The pressure that gives Zn (hcp) a chosen mean nearest-neighbour distance

This entry finds the pressure at which the mean nearest-neighbour distance of Zn (hcp) reaches 2.580 Å, within 0.003 Å. Calculations with PBE in GPAW supply each value. Runs are possible at 0, 4, 8 and 12 GPa only.

A first run at 4 GPa returns 2.598 Å. So far the result is too high, and pressure usually brings the atoms closer together. The next run therefore uses 8 GPa and yields 2.579 Å.

This lies within the tolerance, so the search stops here. Between the runs, interpolation gives about 7.79 GPa for exactly 2.580 Å.